Among 17 crystals that contain sulfur, one with a density of 6.379 g/cm³ is sought. The tolerance is 0.100 g/cm³. Candidates are calculated one after the other with PET-OMat-S+D3(BJ) in UPET. The mean atomic mass of every candidate is already known. It is listed below.

```
candidate   structure  mean atomic mass (u)
Hf3SeS5          P31m                  86.1
ZrSiS          P4/nmm                  50.5
Hf2TiSnS8          Cm                  65.0
MgHgS2          P-4m2                  72.3
ZrHfS4           P3m1                  66.3
GaTlS2          P-6m2                  84.6
WMo3S8       P6_3/mmc                  60.7
ZrSnSeS3         P3m1                  64.2
HfSiS          P4/nmm                  79.5
Bi4Se3SCl4         Pm                 103.9
Zn2SeS         Pmn2_1                  60.4
Ga4TeSe2S        P3m1                  74.6
TiSnSeS3         P3m1                  57.0
PtSn2Se4S2         Cm                  90.3
ZrHfS4          P-4m2                  66.3
ZnSnS3            R3c                  56.1
Bi3SbTe5S          Cm                 141.9
```

The candidates are crystals that contain sulfur. For such crystals that contain sulfur, earlier results link a higher mean atomic mass with a higher density in most cases. The choice relies on this link.

1. The search starts with ZrHfS4 (P-4m2). The result is 5.466 g/cm³.
2. The value falls short. A higher mean atomic mass should help. Hf3SeS5 has 86.1 u and gives 6.468 g/cm³.

That is the crystal looked for. No further candidates are needed.